The question is which of 16 crystals that contain tantalum has a formation energy of -2.384 eV/atom, within 0.060 eV/atom. The formation energy is calculated with PBE+U in VASP 6.6.1, one candidate at a time.

Here are the candidates with their mean atomic mass, which is known beforehand.

| candidate | mean atomic mass (u) |
|---|---|
| Ta2Mn2FeO8 (C2/c) | 50 |
| TaV2O6 (P4_2nm) | 42 |
| Ta2MnO7 (Cm) | 53 |
| Eu3Ta2MnO9 (P-3m1) | 68 |
| TaMnTlO4 (P4_322) | 72 |
| TaCrPb2O6 (Fm-3m) | 74 |
| TaMnCuO4 (P4_322) | 52 |
| GdTa3O9 (P2_1/m) | 65 |
| Ta6FePb2O18 (Cm) | 68 |
| Eu5Ta4O15 (P-3m1) | 72 |
| TaCr3TlO9 (P-6c2) | 49 |
| Eu2ErTaO6 (Fm-3m) | 75 |
| RbTaMn3O9 (P-6c2) | 41 |
| Rb3Ta3Co2O12 (P-62m) | 55 |
| SrEu3Ta4O14 (Immm) | 68 |
| TaCo3Ag2O8 (C2/m) | 50 |

Among crystals that contain tantalum, a higher mean atomic mass has mostly gone together with a lower formation energy in earlier results, and we can use that to pick candidates. First up is SrEu3Ta4O14, with a formation energy of -3.476 eV/atom. That is too low, so the next candidate should have a lower mean atomic mass: TaCr3TlO9, with 49 u. It gives -2.170 eV/atom. A linear estimate from the last two results suggests a mean atomic mass of about 52 u. Among those left, TaMnCuO4 is closest with 52 u. Its result is -2.358 eV/atom. So this crystal is the one, found after three runs.